The question here is which biaxial strain in the (111) plane gives PbF2 (fluorite) a birefringence of 0.004, within 0.001. I calculated it with PBEsol in VASP. Runs are possible at -3, -1.5, 0, +1.5 and +3 % and at no other settings.

The first run, at 0 %, gives 0.000. The value is below the target. To see which direction raises it, I ran +3 % next and got 0.008. A straight line through the last two runs reaches the target at about +1.5 %. The nearest setting available is +1.5 %, which gives 0.004. That is close enough to 0.004, so I ended the search here.